Our task is to find the share of In replaced by Ga for which the formation energy of Sc2AlIn3N6 (C2/m) comes to −1.0941 eV/atom, allowing a deviation of 0.0100 eV/atom. The calculations are done with LDA in VASP 6.6.1. Keep in mind that the search is limited to the settings 0, 33.3, 66.7 and 100 %, because runs can only be carried out at these.

At 0 %, the starting point, the calculation yields −0.9710 eV/atom.
With the starting setting at one extreme and its result too high, the remaining options all lay in one direction. Following that direction, 33.3 % was run next and gave −1.0226 eV/atom.
The last two runs define a straight line, and it meets the target at about 79 %. Since 66.7 % is the nearest setting we can use, we run there and find −1.0886 eV/atom.
The value is within the tolerance, which completes the search after three runs.